# Selecting from crystals that contain germanium for a required density of states near the Fermi level

We look for a crystal with a density of states near the Fermi level of 0.38 states/eV per atom, give or take 0.02 states/eV per atom, among 8 crystals that contain germanium. Each candidate is calculated in turn with PBE in VASP.

Earlier calculations provide the volume per atom of every candidate, as summarized in the following table.

```
candidate   structure  volume per atom (Å³)
ZnGeAsP           R3m                 22.27
Si2GeSn5           Cm                 30.51
Ni2SiGe          P2_1                 12.45
V2WGe6           C222                 15.05
Ni4Si3Ge3       P-6m2                 14.13
Ge4C            I-4m2                 18.61
TiTaSi2Ge2       F222                 15.34
MnCuGe2O6          R3                 10.43
```

In crystals that contain germanium, as earlier results show, the density of states near the Fermi level mostly decreases as the volume per atom becomes larger. This served as our guide in the search.

For Si2GeSn5, the first candidate, the calculated density of states near the Fermi level is 0.05 states/eV per atom.

The result is below the target. We therefore pick ZnGeAsP, whose volume per atom is smaller at 22.27 Å³, and obtain 0.23 states/eV per atom.

A straight-line estimate through the latest two results gives a volume per atom of about 15.40 Å³. Of the candidates not yet calculated, TiTaSi2Ge2 lies nearest, at 15.34 Å³, and yields 0.30 states/eV per atom.

Too low, so we move to a smaller volume per atom. The candidate Ni2SiGe has 12.45 Å³ and gives 0.39 states/eV per atom.

This crystal is the one the search was after. Finding it took four runs in total.